### Setting the shear strain between [001] and [110] to reach a chosen minimum direct gap in MgSe (zinc blende)

At which shear strain between [001] and [110] does the minimum direct gap of MgSe (zinc blende) come to 2.64 eV? We accept results within 0.01 eV. The calculations use PBEsol+D3 in SIESTA 5.4.2. The runs are limited to 0, +1.12, +2.25 and +3.38 %.

The first result, at 0 %, is 2.72 eV.
The search started at one end of the range, and the result was too high. That leaves only the settings on one side. I chose +2.25 % for the next run. The result was 2.64 eV.
So the target of 2.64 eV is met within the tolerance. It took two runs.